### Finding the biaxial strain in the (110) plane that gives Ba2Zr6BCl17 (I4/m) its wanted in-plane stress

We ask at which biaxial strain in the (110) plane the in-plane stress of Ba2Zr6BCl17 (I4/m) reaches 0.54 GPa, within 0.10 GPa, and answer this with calculations using PBEsol in GPAW 26.7.0. We restrict the runs to -2.4, -1.2, +1.2 and +2.4 %, and no intermediate settings are computed.

A first run at +2.4 % returns 1.09 GPa. The current result is too high, and more stretching needs more tensile stress. The next run therefore uses -1.2 % and yields -0.73 GPa. A straight line through the last two runs reaches the target at about +1.3 %. The nearest available setting is +1.2 %, and it gives 0.60 GPa. This is within the tolerance of the target value, so the search ends.